I searched 12 crystals that contain bismuth for an elastic constant C33 of 334 GPa, with a tolerance of 4 GPa, calculating one candidate at a time with PET-OMat-S in UPET 0.3.1.

I collected the volume per atom of the candidates from earlier calculations in this table:

| candidate | volume per atom (Å³) |
|---|---|
| Y2Pt2BiSb (R3m) | 24.82 |
| Li2BiSbO6 (P4/m) | 12.48 |
| InNi3AgBi (P3m1) | 16.01 |
| In2Ni2Bi (P3m1) | 19.92 |
| Ba2NaLiBi2 (P-62m) | 36.30 |
| Ag5Bi (R32) | 20.03 |
| AgGe2BiP4 (I-4) | 23.92 |
| Al5BiP4 (I-4) | 22.77 |
| Na2LaBiSb (P4/nmm) | 31.09 |
| InPd2BiSb2 (R3m) | 24.41 |
| Ga2InBiAs2 (P3m1) | 28.73 |
| PtBi4 (P4/nbm) | 28.61 |

Earlier results for crystals that contain bismuth suggest that the elastic constant C33 is mostly lower when the volume per atom is larger. That guided my choice. I started with Ga2InBiAs2, which gives 86 GPa. To bring the value up, Li2BiSbO6 is chosen for its smaller volume per atom (12.48 Å³). Result: 334 GPa. This is the one, and the search ends here.